## Using the share of W replaced by Mn to reach a target lattice parameter b for ReW (Cmmm)

Suppose we need the lattice parameter b of ReW (Cmmm) to be 4.502 Å, to within 0.003 Å. At which share of W replaced by Mn does that happen? Calculations with PET-OMat-S in UPET 0.3.1 can tell us. Before you choose, check which settings are available. The calculations exist only for 0, 6.25, 12.5 and 25 %.

To begin, a run at 25 % yields 4.443 Å. Because we started at an extreme setting and the result was too low, there is only one direction left to go. Next comes 12.5 %, which gives 4.479 Å. Using a straight line through the two latest results, the estimate is about 4.5 %. The closest setting we can use is 6.25 %, and it yields 4.480 Å. That moved toward the target but fell short. The next run is at 0 %, further along, and gives 4.500 Å. Since this lies within the tolerance, no further runs are needed.